### Protocol: finding a chosen work function within a set of films with (100) faces

This experiment searches 16 films with (100) faces for a work function of 4.994 eV, allowing 0.050 eV either way. Each candidate is calculated separately with LDA, using GPAW 26.7.0. For each candidate, the table lists the mean nearest-neighbour distance obtained in earlier calculations.

\begin{tabular}{lrrr}
\hline
candidate & crystal structure & film & mean nearest-neighbour distance (Å) \\
\hline
MnGaSn(100) & P4/nmm & 10.1 Å & 2.509 \\
CuBiSeO(100) & P4/nmm & 5.8 Å & 2.277 \\
W3Si4Ge2(100) & C2/m & 5.9 Å & 2.438 \\
SrAg2Sn2(100) & I4/mmm & 9.2 Å & 2.826 \\
VO2(100) & P4\_2/mnm & 11.3 Å & 1.817 \\
NiGe(100) & Pnma & 10.5 Å & 2.315 \\
NiAs2(100) & Pnnm & 9.3 Å & 2.261 \\
ZrHfAs4(100) & Pmn2\_1 & 5.5 Å & 2.660 \\
InAu3(100) & Pmmn & 7.0 Å & 2.895 \\
Rb2PdTe2(100) & Immm & 6.0 Å & 2.913 \\
Al4CuPt(100) & I422 & 6.0 Å & 2.474 \\
NaAlSi(100) & P4/nmm & 6.1 Å & 2.675 \\
TaNb2W3(100) & – & 10 Å, Ta at the surface & 2.668 \\
Nb2AsP(100) & Imm2 & 5.0 Å & 2.454 \\
Nb2W2Mo(100) & C2/m & 6.5 Å & 2.588 \\
NiPtGe2(100) & Pmn2\_1 & 7.1 Å & 2.359 \\
\hline
\end{tabular}

A guide for the search comes from earlier results for films with (100) faces. Within this group, a larger mean nearest-neighbour distance mostly goes with a smaller work function.

CuBiSeO(100) is calculated first, and its work function is 4.182 eV. Since the value is too low, the next crystal should have a smaller mean nearest-neighbour distance. The choice is VO2(100), at 1.817 Å, and it yields 6.007 eV. The value is too high. We move to a larger mean nearest-neighbour distance and take NiAs2(100) (2.261 Å), which gives 4.980 eV. That is within the tolerance, so this is the crystal the search was meant to find.